Task: find the pressure at which the mean nearest-neighbour distance of Al4Ni (C2/m) reaches 2.533 Å, within 0.004 Å. Calculations with EAM in LAMMPS 22 Jul 2025. Runs are available only at 0, 5, 10 and 15 GPa.

Run 1, at 0 GPa: 2.573 Å. The result is too high, and pressure usually brings the atoms closer together. That points to 10 GPa, which was run next and gives 2.535 Å. This is within the tolerance around the target of 2.533 Å, so the search ends here after two runs.